Finding the strain along [100] under uniaxial stress that gives TaNb3P4 (C2) a target volume per atom

We determine the strain along [100] under uniaxial stress at which TaNb3P4 (C2) has a volume per atom of 15.19 Å³. The tolerance is 0.02 Å³. Calculations use LDA as implemented in SIESTA. Calculations are available only at -2, -1, 0, +1 and +2 %.

We begin with 0 %, which gives 15.31 Å³. The current result is too high. It is known that stretching a crystal usually gives it more volume. This points to -2 %, which yields 15.16 Å³. The results at -2 % and 0 % bracket the target. The next run uses -1 %, between the two. This yields 15.24 Å³. The closest result, 15.16 Å³, comes from -2 %. It still lies outside the tolerance. The target of 15.19 Å³ lies between the results of the neighbouring settings -2 % and -1 %. A linear interpolation between them gives about -1.6 %. No setting therefore satisfies the target.

All runs are listed below in the order in which they were made.

| strain (%) | volume per atom (Å³) |
|---|---|
| 0 | 15.31 |
| -2 | 15.16 |
| -1 | 15.24 |